A crystal with a target formation energy among crystals that contain hafnium

The aim is to find which of 11 crystals that contain hafnium has a formation energy of -3.5489 eV/atom, within 0.1000 eV/atom. The formation energy is calculated for one candidate at a time, with PBEsol in GPAW.

The table below lists the mean nearest-neighbour distance for each candidate. The values come from earlier calculations.

| candidate | structure | mean nearest-neighbour distance (Å) |
|---|---|---|
| ZrHf3Re8 | P3m1 | 2.72 |
| ScZr3HfAlN2 | P3m1 | 2.45 |
| HfSnO4 | Pnc2 | 2.03 |
| Hf2Co | antifluorite | 2.65 |
| Hf3As4 | C2/m | 2.64 |
| La4ZrHf2O12 | R-3 | 2.14 |
| HfO2 | I4_1/amd | 2.06 |
| Cs2HfI3Cl3 | R3m | 2.88 |
| Hf3VSi4Ge4 | C222 | 2.61 |
| HfGe2Sn | P-4m2 | 2.64 |
| Sr3Zr2HfO9 | Cmmm | 2.23 |

Within crystals that contain hafnium, earlier results show a trend. Those whose mean nearest-neighbour distance is larger mostly have a formation energy that is higher. This trend guides which candidate is taken next.

The first calculation is for Sr3Zr2HfO9. It yields a formation energy of -3.3516 eV/atom.

Since the result lies above the target, a crystal with a smaller mean nearest-neighbour distance is taken next: La4ZrHf2O12, at 2.14 Å, which gives -3.5399 eV/atom.

The target was -3.5489 eV/atom, and this result lies within the tolerance. This crystal is therefore the one that was sought.